### Tuning the density of MnFe2O4 (spinel) by strain along [100] under uniaxial stress

For MnFe2O4 (spinel), the density should reach 5.10 g/cm³, give or take 0.01 g/cm³. The setting varied is the strain along [100] under uniaxial stress, and each run uses rigid-ion Morse in LAMMPS. Runs are available only at the following settings: -4.5, -3, -1.5 and 0 %.

At 0 %, the starting point, the result is 5.07 g/cm³.

At this point the value is too low. We know that stretching a crystal usually lowers its density. Following that, the next choice is -1.5 %, and the result is 5.10 g/cm³. That is within the tolerance of the target, so the search ends after two runs in total.